# Searching among films with (11-20) faces for a set value of surface energy

The question is which of 12 films with (11-20) faces has a surface energy of 0.60 J/m², within 0.10 J/m². The surface energy is calculated one candidate at a time with PBE in GPAW.

The candidates and their mean nearest-neighbour distances, known from earlier calculations, are shown in the table below.

| candidate | crystal structure | film | mean nearest-neighbour distance (Å) |
|---|---|---|---|
| AlInBAs3(11-20) | P3m1 | 5.9 Å | 2.2803 |
| NaBiTe2(11-20) | R-3m | 4.5 Å | 2.9392 |
| In2Bi(11-20) | P6_3/mmc | 5.5 Å | 3.2267 |
| ScTaC2(11-20) | R-3m | 6.4 Å | 2.1046 |
| GaCuAsBr(11-20) | R3m | 8.1 Å | 2.3721 |
| CoCu(11-20) | R-3m | 6.2 Å | 2.4122 |
| Si2GeC(11-20) | R3m | 6.8 Å | 2.0148 |
| InCuAuSb(11-20) | P3m1 | 4.3 Å | 2.6376 |
| SnPbSe2(11-20) | R-3m | 8.7 Å | 2.8140 |
| SnPb2SeS2(11-20) | P3m1 | 6.4 Å | 2.6545 |
| In2PN(11-20) | P3m1 | 7.8 Å | 2.2267 |
| TaNbC2(11-20) | R-3m | 7.9 Å | 2.1545 |

For films with (11-20) faces, earlier results link the mean nearest-neighbour distance and the surface energy. Where the mean nearest-neighbour distance is larger, the surface energy is mostly lower. This guides the selection.

We start with CoCu(11-20). The calculation gives 1.95 J/m². Too high, so we move to a larger mean nearest-neighbour distance. The candidate is NaBiTe2(11-20), at 2.9392 Å. The calculation yields 0.19 J/m². The target is estimated at a mean nearest-neighbour distance of about 2.8164 Å by a straight line through the last two points, and SnPbSe2(11-20), with 2.8140 Å, is the closest remaining choice. It gives 0.20 J/m². The target is higher than this result. A candidate with a smaller mean nearest-neighbour distance is therefore chosen. SnPb2SeS2(11-20), at 2.6545 Å, gives 0.37 J/m². This is too low. A crystal with a smaller mean nearest-neighbour distance is next: InCuAuSb(11-20), with 2.6376 Å. It gives 0.60 J/m². The tolerance is met by this crystal. The search took five runs in total.